The question here is which share of Mg replaced by Li brings the product of resistivity and mean free path of MgAg (CsCl type) to 9.28 ×10⁻¹⁶ Ω m² within 0.04 ×10⁻¹⁶ Ω m². It is answered with PBE calculations in VASP. The choice is limited to 0, 33.3, 66.7 and 100 %, because runs were possible only at these settings.

A first run at 33.3 % results in 9.39 ×10⁻¹⁶ Ω m².

This is too high, and one run does not show which way to go, so a second run is made at 0 %. It gives 9.30 ×10⁻¹⁶ Ω m². This meets the target within the tolerance, which ended the search.